The task here is to find the biaxial strain in the (001) plane at which BaTi2PbO6 (Pmm2) has a band gap of 1.898 eV, allowing 0.020 eV either way. The calculations use PBEsol in GPAW. For this question, I am limited to -3, -1.5, 0, +1.5 and +3 %.

I begin at 0 %, which gives 1.994 eV.

The value so far is too high, but I do not yet know which way to go. A second run at +3 % gives 1.725 eV.

From the last two runs, a straight line suggests about +1.1 %. I take +1.5 %, the nearest available setting, which gives 1.884 eV.

At +1.5 % the value is 1.884 eV, which meets the target of 1.898 eV. This took three runs.